Our aim was to locate the pressure at which Ga2Pt (antifluorite) has a product of resistivity and mean free path of 7.874 ×10⁻¹⁶ Ω m², allowing a deviation of 0.010 ×10⁻¹⁶ Ω m², and we did this through a series of PBEsol calculations in the unnamed code. Only the settings 0, 2, 4 and 6 GPa were available for runs, and no values between them have been computed.

A first run at 0 GPa yielded 8.103 ×10⁻¹⁶ Ω m². Since the first result was too high and had come from a setting at the edge of the range, every remaining candidate lay on a single side of it. The search moved to 2 GPa, and this run gave 8.027 ×10⁻¹⁶ Ω m².

The last two runs, joined by a straight line, point to about 6.0 GPa. At 6 GPa, the nearest setting we could use, the calculation gave 7.876 ×10⁻¹⁶ Ω m². That is close enough to the target of 7.874 ×10⁻¹⁶ Ω m², and no further runs were needed.

The table below lists all runs described so far, in the order in which they were made.

```
pressure (GPa)  resistivity × mean free path (×10⁻¹⁶ Ω m²)
0                                                    8.103
2                                                    8.027
6                                                    7.876
```